To find the strain along [100] under uniaxial stress for which the uniaxial stress of Zn3Pt3Sn2 (Pmm2) is -0.37 GPa (within 0.07 GPa), I ran a series of r2SCAN calculations in VASP 6.6.1. Only -2, -1, +1 and +2 % can be used as settings.

Starting at +1 %, I obtain 0.30 GPa.

At this point the result was too high. It is known that more stretching needs more tensile stress, so the next run used -2 % and gave -0.78 GPa.

Drawing a straight line through the two most recent results puts the target at roughly -0.9 %. The nearest setting I can use is -1 %. It gives -0.37 GPa.

This falls within the tolerance, which ends the search after three runs.